**Searching over share of Co replaced by Ru for a target mean nearest-neighbour distance in Co5Mo3 (R32)**

Here we search for one setting. What share of Co replaced by Ru brings the mean nearest-neighbour distance of Co5Mo3 (R32) to 2.4387 Å? We accept any result within 0.0030 Å. The runs use VASP with PBEsol. The answer must come from the settings we can actually run. Those are 0, 20, 60, 80 and 100 %, and only those.

We start at 60 %. The result is 2.4331 Å.

We are too low, and one point says nothing about the slope. Next we run at 80 %, and get 2.4469 Å. Here we must stop. The results for 60 % and 80 % bracket the target of 2.4387 Å. Yet both miss the tolerance, and there is no setting between them. We report 60 % as the closest, with 2.4331 Å. Linear interpolation puts the target near 68 %.